At which strain along [11-20] under uniaxial stress does the volume per atom of NbMoS4 (P-6m2) reach 17.888 Å³, within 0.010 Å³? I ran PBE+D3(BJ) calculations in GPAW 26.7.0 to find out. For this check, the available settings are -1, -0.5, 0, +0.5 and +1 %, so the answer has to come from one of those.

First run at 0 %: 17.911 Å³. The value so far is too high. Since stretching a crystal usually gives it more volume, the next run goes to -0.5 %, which gives 17.854 Å³. Between -0.5 % and 0 % there is no other setting, and the target of 17.888 Å³ sits between their results. Neither is within the tolerance. The nearer one is 0 %, giving 17.911 Å³. Drawing a straight line between the two gives about -0.20 % for the target.